The task is to find, among 11 crystals of space group I-42d that contain sulfur, one with a Young's modulus of 51.5 GPa within 5.0 GPa. The Young's modulus is calculated with MACE-MPA-0 in MACE, candidate by candidate. Earlier calculations give the following mean nearest-neighbour distance for the candidates:

```
candidate  mean nearest-neighbour distance (Å)
ScAgS2                                  2.4921
MgCdS2                                  2.4927
SnS2                                    2.4275
CdZnS2                                  2.4159
AgGaS2                                  2.3818
B2CS                                    1.7538
Al2CS                                   2.0579
ZrS2                                    2.4357
Ga2SiS                                  2.4026
LiBS2                                   2.0655
AlAgS2                                  2.3554
```

Earlier results for crystals of space group I-42d that contain sulfur show that those with a larger mean nearest-neighbour distance mostly have a lower Young's modulus. This guides the choice.

1. Starting with Al2CS, we obtain a Young's modulus of 146.8 GPa.
2. This is too high, so next is a crystal with a larger mean nearest-neighbour distance: AlAgS2, with 2.3554 Å. It gives 49.5 GPa.

This crystal is therefore the one looked for. Search complete after two runs.